Which of these 14 crystals that contain potassium has a band gap of 2.3 eV, within 0.2 eV? Each candidate is calculated in turn, with PBEsol in FLEUR MaX-R8.1. The mean atomic mass is known for all of them. It is listed below.

| candidate | structure | mean atomic mass (u) |
|---|---|---|
| K4NiPdAs4 | C2/m | 62.12 |
| KLiSe | P4/nmm | 41.67 |
| KLaTi2O6 | P4/mmm | 36.97 |
| K3BrCl2 | I4/mmm | 44.68 |
| KNaGa2Te4 | I422 | 88.99 |
| K4CdP2 | R-3m | 47.25 |
| KLiBi2O6 | R32 | 56.00 |
| K2SiF6 | Fm-3m | 24.47 |
| KNaLi2Te2 | Pccm | 55.19 |
| K3Sb | Fm-3m | 59.76 |
| KNbO3 | R3m | 36.00 |
| K2Na2Br2O | I4/mmm | 42.85 |
| K2PtH4 | I4/mmm | 39.62 |
| KBr | rock salt | 59.50 |

Earlier data on crystals that contain potassium help here. Those with a higher mean atomic mass tend to have a smaller band gap. So the mean atomic mass points to the next candidate.

First candidate: K2SiF6, giving 7.5 eV.

Since the result is too high, the next candidate has a higher mean atomic mass. This is K4NiPdAs4, with 62.12 u. Its result: 0.2 eV.

By a linear estimate the target lies at a mean atomic mass near 51.29 u. Among those left, KNaLi2Te2 is closest (55.19 u). Its result: 2.3 eV.

This crystal matches the target 2.3 eV. The search stops after three runs.